Suppose we need the density of HfTaMoC3 (C2/c) to be 11.89 g/cm³, within 0.01 g/cm³. Calculations with PBE in VASP tell us which strain along [010] under uniaxial stress achieves this. Calculations are available only at the following settings: -2, -1, 0, +1 and +2 %.

A first calculation at +1 % yields 11.94 g/cm³. The value so far is too high. Since stretching a crystal usually lowers its density, the next setting to try is +2 %, which gives 11.89 g/cm³. With that, the target is met within the tolerance, and the search ends.